## Tuning the lattice parameter c of VWO5 (I4mm) by pressure

This section finds the pressure at which the lattice parameter c of VWO5 (I4mm) comes to 8.86 Å, within 0.01 Å, using calculations with PBEsol in VASP 6.6.1. Calculations are available only at 0, 1.5, 3 and 4.5 GPa.

A first run at 0 GPa yields 8.92 Å. So far the value is too high. It is known that pressure usually shortens the lattice parameters, and this points to 3 GPa as the next setting. The calculation there gives 8.78 Å. The last two runs, joined by a straight line, point to about 1.3 GPa. The nearest setting on offer is 1.5 GPa. It gives 8.85 Å. The result is within the tolerance, and with that the search is complete after three runs.